Here I try to find, out of 9 crystals of space group Cmmm, one whose mean nearest-neighbour distance is 2.046 Å within 0.020 Å. Each candidate is calculated separately with PBE+U in VASP 6.6.1.

Each candidate's mean atomic mass is known beforehand and appears below.

| candidate | mean atomic mass (u) |
|---|---|
| HfTiS2O2 | 54 |
| ZnCdF4 | 42 |
| TiSi3O8 | 22 |
| BeCdF4 | 33 |
| W2MoO9 | 51 |
| WSi3O8 | 33 |
| MgCdF4 | 35 |
| MgFeF4 | 26 |
| CaCdF4 | 38 |

My choice was guided by earlier results for crystals of space group Cmmm. In these, a higher mean atomic mass mostly comes with a larger mean nearest-neighbour distance. I start with TiSi3O8, whose mean nearest-neighbour distance comes out at 1.808 Å. Since the value is below the target, I choose MgCdF4, whose mean atomic mass is higher at 35 u. Its result is 2.061 Å. With this result, the search is complete. This is the crystal I was after.